**Finding the pressure that gives In2O3 (Ia-3) a chosen change in volume per atom**

For In2O3 (Ia-3), the change in volume per atom should reach -1.9 %, within 0.2 %. The pressure needed is found with PBE in GPAW. The choice is limited to 3, 6, 9 and 12 GPa, since runs are possible only there.

The first run, at 9 GPa, gives -5.3 %. This is too low, and one run does not show which way to go, so a second run follows at 3 GPa. It gives -1.9 %. This meets the target of -1.9 % within the tolerance after two runs.